Searching films that contain calcium for a wanted net spin moment per atom

The task is to find, among 8 films that contain calcium, one with a net spin moment per atom of 0.658 μB within 0.040 μB. Each candidate is calculated in turn with PBEsol in Quantum ESPRESSO 7.5. From earlier calculations, the candidates have the densities of states near the Fermi level shown in the table.

<table>
<tr><th>candidate</th><th>crystal structure</th><th>film</th><th>DOS within 0.2 eV of the Fermi level (states/eV per atom)</th></tr>
<tr><td>CaCo2As2(101)</td><td>–</td><td>11 Å, As at the surface</td><td>0.700</td></tr>
<tr><td>CaMn2Ge2(100)</td><td>I4/mmm</td><td>5.9 Å</td><td>0.686</td></tr>
<tr><td>Ca3Co6Sb2As4(101)</td><td>–</td><td>11 Å, Sb at the surface</td><td>0.806</td></tr>
<tr><td>CaCoNiAs2(100)</td><td>I-4m2</td><td>6.0 Å</td><td>0.677</td></tr>
<tr><td>CaCo2P2(100)</td><td>I4/mmm</td><td>5.7 Å</td><td>0.507</td></tr>
<tr><td>CaCoNiP2(100)</td><td>I-4m2</td><td>7.7 Å</td><td>0.573</td></tr>
<tr><td>CaMnSn(100)</td><td>P4/nmm</td><td>6.7 Å</td><td>0.802</td></tr>
<tr><td>Ca3Co6As4P2(101)</td><td>–</td><td>11 Å, P at the surface</td><td>0.676</td></tr>
</table>

Guide for the choice: in earlier results for films that contain calcium, the net spin moment per atom is mostly larger where the density of states near the Fermi level is higher.

For CaCoNiP2(100), the first candidate, the calculation gives 0.001 μB.

Since the value is too low, the search moves to a higher density of states near the Fermi level. The choice is CaMnSn(100) (0.802 states/eV per atom), which gives 1.190 μB.

The straight line through the last two points meets the target at a density of states near the Fermi level near 0.700 states/eV per atom. The candidate closest to this is CaCo2As2(101) (0.700 states/eV per atom): 0.044 μB.

Answer: none of the remaining candidates. To reach the target of 0.658 μB, the wanted crystal would need a density of states near the Fermi level from 0.700 states/eV per atom to 0.802 states/eV per atom, judging by the results so far and the rule used in the search. No untried candidate lies in that range. The nearest result came from CaMnSn(100), at 1.190 μB.